Finding the biaxial strain in the (001) plane that gives C (diamond) a chosen strain normal to the plane

For C (diamond), we want the biaxial strain in the (001) plane that gives a strain normal to the plane of 0.45 % within 0.04 %. Calculations with r2SCAN in VASP 6.6.1 settle this. Runs are possible only at the following settings: -2, -1, +1 and +2 %.

Our first run is at -1 %. It yields 0.22 %. Because a crystal that is stretched in a plane usually gets thinner across it, a value that is too low calls for -2 % next. This run gives 0.45 %. The result lies within the tolerance, and the search is done after two runs.